**Finding the biaxial strain in its plane that gives Ge4Te3S (single layer) a target band gap**

For Ge4Te3S (single layer), the biaxial strain in its plane is varied until the band gap reaches 2.120 eV within 0.010 eV. Each run is a PBE0@PBE calculation in GPAW. Before these calculations, the crystal structures had been relaxed with PBE. The data set covers 0, +0.8, +1.6 and +2.4 % and no intermediate settings.

Starting at 0 % gives a value of 1.940 eV.

A first run at the edge of the range gave a value that was too low. Because settings remain on one side only, +1.6 % is tried next. It gives 2.093 eV.

Since the direction was right but the step too small, +2.4 % comes next, with 2.142 eV.

Neither +1.6 % nor +2.4 % gives a result within the tolerance, even though these neighbouring settings enclose the target of 2.120 eV. The better of the two is +2.4 %, at 2.142 eV. A linear estimate between them puts the target at about +2.04 %.

For reference, the runs described above appear in the following table in the sequence in which they were performed.

```
strain (%),band gap (eV)
0,1.940
1.6,2.093
2.4,2.142
```